# Search of crystals of space group Pmm2 by effective hole mass

Goal: an effective hole mass of 0.635 mₑ, within 0.060 mₑ. Candidates: 12 crystals of space group Pmm2. Method: PBEsol in SIESTA, one candidate per run. All structures had been relaxed with PBE first. That is a different method from the one used here.

We already have the minimum direct gap of each candidate from earlier calculations. They are listed below.

```json
[
  {"candidate": "ZnCdTe2", "minimum direct gap (eV)": 0.8},
  {"candidate": "Ta2O5", "minimum direct gap (eV)": 2.5},
  {"candidate": "YTlSeO", "minimum direct gap (eV)": 1.3},
  {"candidate": "Hf3SnO8", "minimum direct gap (eV)": 2.5},
  {"candidate": "Cs2Pb2I3Cl3", "minimum direct gap (eV)": 1.8},
  {"candidate": "Al3AsP2", "minimum direct gap (eV)": 1.3},
  {"candidate": "Ta3NbO10", "minimum direct gap (eV)": 2.3},
  {"candidate": "Sr2HfTiO6", "minimum direct gap (eV)": 2.9},
  {"candidate": "ZrSnPb2O6", "minimum direct gap (eV)": 1.9},
  {"candidate": "Zn5CdO6", "minimum direct gap (eV)": 0.4},
  {"candidate": "TiSnPb2O6", "minimum direct gap (eV)": 1.7},
  {"candidate": "TaNbO5", "minimum direct gap (eV)": 2.2}
]
```

The rule for crystals of space group Pmm2 is simple. A larger minimum direct gap mostly comes with a larger effective hole mass. So minimum direct gap guides the search.

Ta3NbO10 is calculated first. Its effective hole mass is 1.783 mₑ.

The value is too high. A smaller minimum direct gap should help, so we try ZnCdTe2 (0.8 eV). It gives 0.151 mₑ.

Too low. Next is Al3AsP2, whose minimum direct gap is larger (1.3 eV). The result is 0.408 mₑ.

A straight line through the last two results puts the target at a minimum direct gap of about 1.7 eV. Of those left, TiSnPb2O6 comes nearest, with 1.7 eV. It gives 0.602 mₑ.

The result meets 0.635 mₑ. This is the crystal we sought, found after four runs.